### Which of the crystals that contain platinum has the wanted Young's modulus

We are looking for a crystal among 15 crystals that contain platinum whose Young's modulus is 211.48 GPa, give or take 7.00 GPa. Each candidate is calculated separately with PET-OMat-S in UPET. The table below lists the volume per atom of each candidate, taken from earlier calculations.

```
candidate   structure  volume per atom (Å³)
Cd4Pt3           C2/m                20.983
CuPtIrRu         P4mm                14.024
Li2Zn4NiPt       R-3m                13.458
Pt3IrSi4           Cm                15.062
Al6CuPt        P4/mmm                15.060
Fe3Ni2Pt       P4/mmm                12.212
TiAlCoPt         P4mm                14.129
Pt4SiGe        P4/mmm                16.435
MnFePdPt         Pmm2                14.415
Mn4Co3Pt       P4/mmm                12.536
FePd4Pt3       I4/mmm                15.097
NiPt3Si4           Pm                14.542
CoCu2Pt2          R3m                13.438
MnFe4Co2Pt     P4/mmm                12.166
MnCoPdPt         Pmm2                14.079
```

We can use a trend from earlier results here. For crystals that contain platinum, those with a larger volume per atom mostly have a lower Young's modulus.

We start with MnFePdPt, which gives 183.85 GPa.

The value is below the target, so we go to a smaller volume per atom. CoCu2Pt2, with 13.438 Å³, gives 199.91 GPa.

A linear estimate from the last two results points to a volume per atom of roughly 12.734 Å³. The closest candidate left is Mn4Co3Pt, at 12.536 Å³, which gives 210.30 GPa.

This crystal meets the target of 211.48 GPa within the tolerance, so we stop after three runs.